## A target ionisation energy among films with (100) faces

Which of 13 films with (100) faces has an ionisation energy of 7.8 eV, within 0.1 eV? Candidates are calculated one at a time with PBE in VASP 6.6.1.

The table below collects the mean nearest-neighbour distance of each candidate, known from previous calculations.

| candidate | crystal structure | film | mean nearest-neighbour distance (Å) |
|---|---|---|---|
| BaLaGaO4(100) | I4mm | 4.0 Å | 2.1574 |
| NaCuO2(100) | C2/m | 8.6 Å | 1.9802 |
| TiSnPb2O6(100) | I4/m | 11.4 Å | 2.0563 |
| Mg4ZnS5(100) | C2/m | 5.3 Å | 2.2986 |
| Mg5CdO6(100) | C2/m | 9.2 Å | 2.0822 |
| GeO2(100) | rutile | 4.5 Å | 1.8369 |
| Pd3Pt3Se2S4(100) | – | 9 Å, Se at the surface | 2.3241 |
| KLaPdO3(100) | C2/m | 13.0 Å | 2.2352 |
| MgZnO2(100) | Pmmn | 7.6 Å | 2.0602 |
| Ga5Sb2As3(100) | C2 | 18.8 Å | 2.5459 |
| Ga3SbAsP(100) | Imm2 | 4.1 Å | 2.4119 |
| GaAlP2(100) | P-4m2 | 13.6 Å | 2.3635 |
| TiO2(100) | rutile | 7.0 Å | 1.8835 |

Earlier results for films with (100) faces show that those with a larger mean nearest-neighbour distance mostly have a lower ionisation energy. This guides the choice among the candidates.

For GeO2(100), the first candidate, the calculated ionisation energy is 8.6 eV.

The result lies above the target, so the search moves to a larger mean nearest-neighbour distance. NaCuO2(100), at 1.9802 Å, gives 5.4 eV.

A linear estimate from the last two results places the target near a mean nearest-neighbour distance of 1.8727 Å. The closest remaining candidate is TiO2(100) (1.8835 Å), which gives 7.8 eV.

Found it. This crystal meets the tolerance after three runs.